The task is to find, among 11 crystals of four elements, a crystal whose band gap is 0.53 eV to within 0.10 eV. The band gap is computed with PW91 in GPAW, one crystal after another. The structures used here were not relaxed with the same method: they had been relaxed with PBE beforehand.

The following table gives the known mean atomic mass of each candidate.

| candidate | mean atomic mass (u) |
|---|---|
| KLaSn2O6 (P4/mmm) | 51.14 |
| Ga4AsPN2 (P3m1) | 51.60 |
| Al3GaSb2As2 (Fmm2) | 68.00 |
| LuYAl2O6 (P-3m1) | 41.38 |
| MgZn3Se2S2 (P3m1) | 55.31 |
| MgZn2CdO4 (Amm2) | 41.43 |
| GeBiSbTe4 (I-4m2) | 130.54 |
| KLaHf2O6 (Fm-3m) | 63.10 |
| Hf2CoPt3Si4 (C222) | 111.35 |
| Zr2HfTiO8 (P-4m2) | 44.73 |
| Pt2Pb3SeS4 (Cm) | 121.90 |

What we know from crystals of four elements is that a higher mean atomic mass tends to come with a smaller band gap. The choice of candidates follows from this.

The first calculation, for Pt2Pb3SeS4, gives 0.00 eV. With the value too low, the next choice is Hf2CoPt3Si4, which has a lower mean atomic mass of 111.35 u and gives 0.00 eV. The result is below target, so Al3GaSb2As2, with a lower mean atomic mass of 68.00 u, is next. It gives 0.49 eV. That makes it the crystal we set out to find.